The task for TaSF2 (P4/mmm) is to find the biaxial strain in the (001) plane that brings its volume per atom to 18.63 Å³, within 0.05 Å³, using LDA calculations in Quantum ESPRESSO 7.5. We can run at -1, 0, +1 and +2 %, with nothing in between.

The search starts at −1 %, which gives 18.27 Å³. Current result is too low, and stretching a crystal usually gives it more volume. That points to 0 %, which comes out at 18.62 Å³. This meets the tolerance. Search finished.